Setting the volume per atom of YScInN3 (Imm2) by biaxial strain in the (001) plane

Target: a volume per atom of 12.679 Å³ for YScInN3 (Imm2), to within 0.020 Å³, by varying the biaxial strain in the (001) plane. Calculations were done with PET-OMAD-S in UPET 0.3.1. We can carry out calculations at -2.4, -1.6, -0.8 and 0 %, and at no other settings.

Starting at −0.8 %, we obtain 12.552 Å³. At this stage the value is too low. Given that stretching a crystal usually gives it more volume, the next setting is 0 %, at 12.691 Å³. That meets the tolerance, and the search finishes after two runs.